For GaIn3Te2Se2 (P3m1), the biaxial strain in the (0001) plane giving a volume per atom of 29.4 Å³ within 0.1 Å³ is searched for, using PBE+D3(BJ) as implemented in the unnamed plane-wave code. The settings considered here are restricted to -3.6, -2.4, -1.2 and 0 %.

A first calculation at -1.2 % gives 30.5 Å³. It is known that stretching a crystal usually gives it more volume. With the current value too high, the calculation was therefore repeated at -3.6 %, which yielded 29.4 Å³. With this value, the target of 29.4 Å³ is met within the tolerance, so the search was ended after two runs.